At which biaxial strain in the (0001) plane does the volume per atom of AlBiO3 (R3m) come to 10.601 Å³, within 0.030 Å³? This is found out here by a series of calculations with PET-MAD-S 1.6, carried out in UPET. For this question, the settings at which runs can be carried out are -3, -2, -1 and 0 %, and no others.

At 0 %, the first run gives 11.162 Å³. So far the result is too high. It is known that stretching a crystal usually gives it more volume. Accordingly, −2 % is tried next, and 10.771 Å³ is obtained.

If a straight line is drawn through the last two results, the target is reached at about −2.9 %. The run is made at the nearest available setting, −3 %, and gives 10.582 Å³. The difference from the target, 10.601 Å³, is now within the tolerance, so the search can be ended.

The table below summarises the runs described above, listed in the order in which they were performed.

```
strain (%)  volume per atom (Å³)
0                         11.162
−2                        10.771
−3                        10.582
```